Target: a transverse strain of -0.3 % for TiAl2Co2 (I4mm), with a tolerance of 0.1 %. We vary the strain along [100] under uniaxial stress and calculate each case with PET-OMAD-S in UPET 0.3.1. The available runs are at -2, -1, +1 and +2 % only.

The first run, at -2 %, gives 0.6 %.

The current value is too high, and a crystal that is stretched in one direction usually shrinks across it. So the next run uses +1 %. The result is -0.3 %. That is inside the tolerance. No further runs are needed.